Here is the question. Which of these 9 crystals of space group P6_3/mmc has a mean nearest-neighbour distance of 1.78 Å, within 0.04 Å? We calculate the mean nearest-neighbour distance one candidate at a time, with PET-OMat-S+D3(BJ) in UPET.

For each candidate, the mean atomic mass is already known. Here it is:

\begin{tabular}{lr}
\hline
candidate & mean atomic mass (u) \\
\hline
GaSe & 74.3 \\
ScN & 29.5 \\
SiC & 20.0 \\
CaS & 36.1 \\
NaBeBi & 80.3 \\
CaReH9 & 21.4 \\
RbNiCl3 & 50.1 \\
NaBeP & 21.0 \\
AlInO3 & 38.0 \\
\hline
\end{tabular}

For crystals of space group P6_3/mmc, a higher mean atomic mass mostly goes with a larger mean nearest-neighbour distance. That is what earlier results show. So it guides which candidate we pick.

Take NaBeP first. It gives 2.40 Å.

Too high. We move to SiC, whose mean atomic mass is lower at 20.0 u. That gives 1.78 Å.

That is close enough to the target. This crystal is the one, and it took two runs to find.